The question in this section is which of 11 crystals of space group Amm2 has an effective electron mass of 2.164 mₑ, to within 0.030 mₑ. The effective electron mass was calculated one candidate at a time with PBE in CP2K 2026.2. All structures had first been relaxed with PBEsol, and these relaxed structures were then used for the calculations. The band gap of each candidate is already known from earlier calculations and is listed in the table below.

```
candidate   band gap (eV)
BaSrPb2HF7          3.317
Zr3HfS8             0.841
BaPb3HF7            3.521
Y3BiSe2O4           1.793
KNaY4Cu2S8          0.831
NbTlPb2O6           1.321
GePN3               0.760
Sc4ZrHfO10          4.516
Ga3InN4             0.831
KLaHf2O6            3.551
Rb3KHg2O4           2.181
```

In earlier results for crystals of space group Amm2, the band gap and the effective electron mass mostly rise together, with a larger band gap going with a larger effective electron mass, and this guided the choice.

The search started with Zr3HfS8, giving an effective electron mass of 0.269 mₑ.

As this is too low, a crystal with a larger band gap was needed, and Sc4ZrHfO10, at 4.516 eV, gives 2.157 mₑ.

This lies close enough to the target of 2.164 mₑ, so the search ended with this crystal after two runs.